# Target mean nearest-neighbour distance of Ti2HgN2 (P4mm): determination of the pressure

Target: a mean nearest-neighbour distance of 2.03 Å for Ti2HgN2 (P4mm), within 0.01 Å, set by pressure. Runs use AM05 in SIESTA 5.4.2. Runs can be performed at 0, 5, 10 and 15 GPa and at no other setting.

First run: 10 GPa, with 2.00 Å. The value so far is too low. Since pressure usually brings the atoms closer together, the next setting is 5 GPa, which gives 2.02 Å. This meets the target within the tolerance, and no further runs are needed.